Screening crystals that contain ruthenium by formation energy

We look for a crystal with a formation energy of 0.33 eV/atom, within 0.08 eV/atom. There are 14 crystals that contain ruthenium to choose from. Each candidate is calculated on its own, with PBE in CP2K 2026.2.

Here is the volume per atom for each candidate, taken from earlier calculations.

| candidate | volume per atom (Å³) |
|---|---|
| SrRuO3 (Cmcm) | 12.5 |
| NiIrRu2 (P3m1) | 13.4 |
| TiTaAlRu (P4mm) | 16.1 |
| NbRu (R-3m) | 16.1 |
| NbIr2RuO8 (Cmmm) | 11.2 |
| TaCo3Ru3Mo (Pm) | 13.3 |
| CoNiRuSi6 (P3m1) | 13.8 |
| RuGe (P6_3/mmc) | 19.1 |
| CoPdRuSi6 (Imm2) | 14.5 |
| RuMo (CsCl type) | 15.2 |
| Mn3RuS8 (R-3) | 14.5 |
| HfRu2N3 (P-3m1) | 10.4 |
| Ta3RuC2 (P6_3/mmc) | 13.0 |
| Sc2AlRuO6 (R3) | 10.7 |

This rule holds for crystals that contain ruthenium in earlier results: if the volume per atom is larger, the formation energy is mostly higher too. It guides the search.

First we calculate TaCo3Ru3Mo. Its formation energy is −0.10 eV/atom. The value is below the target. So the next crystal should have a larger volume per atom. Mn3RuS8 has 14.5 Å³, and it gives −0.52 eV/atom. The result for Mn3RuS8 moved away from the target. This goes against the rule of thumb. So the volume per atom is not all that counts. We continue the search. To bring the result up, we choose TiTaAlRu, whose volume per atom is larger at 16.1 Å³. The calculation gives −0.33 eV/atom. Too low. We move to a larger volume per atom and choose RuGe, whose volume per atom is 19.1 Å³. The result is 0.30 eV/atom. This is the crystal we were looking for.